At what pressure does the volume per atom of InN (wurtzite) reach 14.904 Å³, within 0.080 Å³? This is determined by calculations with PBEsol in Quantum ESPRESSO. Runs may be made at 0, 5, 10, 15 and 20 GPa. No other settings are possible.

Starting at 0 GPa, the result is 15.397 Å³. The value obtained is too high. Physically, pressure lowers the volume per atom. The search accordingly proceeds to 5 GPa, with a result of 14.883 Å³. The target is 14.904 Å³, and this result falls within the tolerance. The search ends after two runs. By interpolation between the runs, the exact value of 14.904 Å³ corresponds to about 4.80 GPa.